Target: a minimum direct gap of 1.92 eV, within 0.07 eV. The candidates are 15 films that contain gallium. Their minimum direct gap is calculated one by one with PBEsol in VASP. The mean nearest-neighbour distance of every candidate is known from earlier calculations. It is listed below.

| candidate | crystal structure | film | mean nearest-neighbour distance (Å) |
|---|---|---|---|
| LaGaO3(001) | Pnma | 5.5 Å | 2.015 |
| AlGa2As2P(11-20) | P3m1 | 7.9 Å | 2.388 |
| GaInSb2(100) | Pmn2_1 | 4.4 Å | 2.653 |
| Ga3SbAs2(100) | I-4m2 | 8.2 Å | 2.477 |
| Al3Ga2As3P2(010) | Cm | 7.9 Å | 2.370 |
| Ga2O3(0001) | R-3c | 6.7 Å | 1.866 |
| Sc2Al3Ga5N10(11-20) | – | 8 Å, Sc at the surface | 1.900 |
| GaInAsN(11-20) | P3m1 | 3.6 Å | 2.068 |
| Al2Ga3Sb2As3(11-20) | R3m | 8.3 Å | 2.486 |
| Ga3InAs2P2(010) | Cm | 10.0 Å | 2.387 |
| AlGa2AsP2(11-20) | P3m1 | 3.9 Å | 2.312 |
| Ga2InP3(100) | I-4m2 | 5.9 Å | 2.388 |
| GaAlP2(11-20) | R3m | 3.9 Å | 2.286 |
| AlGa5N6(10-10) | P31m | 9.5 Å | 1.884 |
| GaIn4Sb3As2(11-20) | R3m | 8.9 Å | 2.669 |

Earlier results cover films that contain gallium. In them, a smaller minimum direct gap usually accompanies a larger mean nearest-neighbour distance. That trend guides which candidate comes next.

The first candidate is AlGa2As2P(11-20). Its minimum direct gap comes out at 1.40 eV.

That is too low. The next candidate has a smaller mean nearest-neighbour distance. It is GaAlP2(11-20), with a mean nearest-neighbour distance of 2.286 Å. It gives 2.11 eV.

The last two results define a straight line. It reaches the target at a mean nearest-neighbour distance of roughly 2.313 Å. AlGa2AsP2(11-20), at 2.312 Å, is the nearest remaining crystal. It yields 1.95 eV.

It matches the target of 1.92 eV. The search stops after three runs.